This section locates the share of O replaced by S at which the calculated density of YAuO2 (R-3m) equals 6.85 g/cm³, within 0.02 g/cm³. All runs use PBEsol in the unnamed plane-wave code. The accessible settings are restricted to 0, 25, 50, 75 and 100 %.

The first run, at 75 %, gives 6.81 g/cm³. Too low, but a single point leaves the direction open, so a second run follows at 100 %. It yields 5.59 g/cm³. Since the value moved away from the target, the search turns to 50 %, which returns 6.92 g/cm³. The search ends without a matching setting. Adjacent settings 50 % and 75 % bracket the target of 6.85 g/cm³, yet both miss the tolerance. The nearer result belongs to 75 % (6.81 g/cm³), and interpolation gives an estimate of about 66 %.